# Searching crystals of space group Cmmm for a target degree of spin polarisation near the Fermi level

Target: a degree of spin polarisation near the Fermi level of 13.0 %, within 3.0 %, among 13 crystals of space group Cmmm. Candidates were calculated one by one with r2SCAN in VASP 6.6.1. Before the calculations, the structures were relaxed using PBEsol.

The mean atomic mass is already known for each candidate:

| candidate | mean atomic mass (u) |
|---|---|
| VSnS4 | 49.6 |
| MnPt7 | 177.6 |
| Fe2CoRh | 68.4 |
| MnCo2Pd5 | 88.1 |
| Fe2NiPt | 91.4 |
| CeLuMgGe2 | 96.9 |
| Fe2CoNi2Pt3 | 109.2 |
| Ag3Ru | 106.2 |
| VCrO4 | 27.8 |
| VSeO | 48.6 |
| CoNi3 | 58.8 |
| NbFe | 74.4 |
| Mn4AlInB4 | 40.5 |

The choice is guided by earlier results for crystals of space group Cmmm: in these, a higher mean atomic mass usually comes with a lower degree of spin polarisation near the Fermi level.

The search starts with Mn4AlInB4, giving 26.4 %.

Above the target, hence a higher mean atomic mass: CoNi3, with 58.8 u, gives 73.5 %.

The result for CoNi3 moved away from the target, against the rule of thumb, so the mean atomic mass is not all that counts. The search continues. To bring the value down toward the target, a crystal with a higher mean atomic mass is chosen next: MnPt7, at 177.6 u, which gives 13.2 %.

This meets the target of 13.0 %, so it is the crystal in question.